### Searching crystals of space group P4/mmm for a crystal with a chosen maximum zone-centre phonon frequency without LO shift

The task is to pick out, among 12 crystals of space group P4/mmm, one with a maximum zone-centre phonon frequency without LO shift of 207.7 cm⁻¹, within 20.0 cm⁻¹. Each candidate is calculated in turn with PET-OMAD-S in UPET.

For every candidate, the mean atomic mass is known in advance and given in the following table.

| candidate | mean atomic mass (u) |
|---|---|
| CsRbH2 | 55.1 |
| NbRu2Mo | 97.7 |
| Cs2CuSbBr6 | 93.1 |
| Ti3NbAl4 | 43.1 |
| Cs2AgBiI6 | 134.4 |
| Sr2ScNbO6 | 40.9 |
| Ti2Al2RhRu3 | 69.5 |
| YScIn2N4 | 52.4 |
| ScGaN2 | 35.7 |
| ZrNbN2 | 53.0 |
| NaLiLa2Se4 | 78.0 |
| Hg2Ir | 197.8 |

In earlier calculations on crystals of space group P4/mmm, a higher mean atomic mass has mostly been accompanied by a lower maximum zone-centre phonon frequency without LO shift, which gives the search a sensible direction. The first candidate is ZrNbN2, and its maximum zone-centre phonon frequency without LO shift comes out at 508.8 cm⁻¹. Since the value is above the target, the search moves to a crystal with a higher mean atomic mass, namely NbRu2Mo (97.7 u), which gives 212.2 cm⁻¹. This result is close enough to the target of 207.7 cm⁻¹, which makes this crystal the one sought.